# Selecting from sheets that contain oxygen by work function

Sought among 12 sheets that contain oxygen: a work function of 7.652 eV, within 0.100 eV. Candidates are calculated one at a time with PBE+D3(BJ) in VASP. Each candidate's mean nearest-neighbour distance is already known from earlier calculations:

| candidate | form | mean nearest-neighbour distance (Å) |
|---|---|---|
| V2CO2 | single layer | 1.82 |
| Mn2FeO6 | 2 layers | 1.90 |
| NdIO | single layer | 2.69 |
| CrCo3O8 | 2 layers | 1.88 |
| TiClO | 2 layers | 2.13 |
| VOF | 2 layers | 1.96 |
| Sc4CCl4O | single layer | 2.39 |
| VMn3O8 | single layer | 1.92 |
| MoSO | 2 layers | 2.25 |
| Mn3CrO8 | single layer | 1.92 |
| CoO2 | turned 180°, O over O | 1.87 |
| CrNiO4 | 2 layers | 1.90 |

Earlier results for sheets that contain oxygen show that a larger mean nearest-neighbour distance mostly goes with a smaller work function. This guides the choice of candidates. First candidate: NdIO, 5.180 eV. Since the target is undershot, the next candidate is TiClO, whose mean nearest-neighbour distance is smaller at 2.13 Å, and it returns 5.146 eV. Contrary to the rule of thumb, TiClO moved the result away from the target. Something besides mean nearest-neighbour distance matters here. The search goes on. Since the result falls short, the next pick has a smaller mean nearest-neighbour distance: CoO2 at 1.87 Å, yielding 7.678 eV. Match found after three runs: this crystal meets 7.652 eV within tolerance.